### Finding the share of Sb replaced by As that gives AlB4Sb5 (Imm2) a chosen Young's modulus

My aim was to find the share of Sb replaced by As for which the Young's modulus of AlB4Sb5 (Imm2) comes to 165 GPa with an accuracy of 4 GPa. I did this with PET-OMAD-S in UPET. Runs were possible only at 40, 60, 80 and 100 %, so I had to choose from these values.

For a starting point I chose 100 %. This gave 198 GPa. Since I had started at one end of the range and the result was too high, I could only move in one direction. I chose 80 % next, and it gave 178 GPa.

A linear estimate from the last two runs put the target at about 67 %. I could not use that value exactly, so I ran 60 % instead and obtained 173 GPa. A straight line through the last two runs reaches the target at about 28 %. The nearest setting I could use was 40 %, and it gave 151 GPa. My search ended without a suitable setting. The target of 165 GPa falls between the results of 40 % and 60 %, and since these are neighbours, there is nothing in between to try. The closest result is 173 GPa, for 60 %. Interpolating linearly, I would expect the target at about 53 %.